Looking for the strain along [010] under uniaxial stress that puts the net spin moment per atom of Cr2AsP (Pmn2_1) at 0.368 μB to within 0.006 μB, using LDA calculations in CP2K. Structures come from an earlier relaxation with PBE. The available settings are limited to 0, +1, +2 and +3 %, and the answer must be sought among these.

At 0 % the first run comes out at 0.310 μB.

Since the first run already used an extreme setting and its value was too low, the search can only move one way. +2 % is next and gives 0.410 μB.

The linear estimate says about +1.2 %. We ran the nearest available setting, +1 %, and got 0.369 μB.

That matches 0.368 μB within the tolerance. Search finished.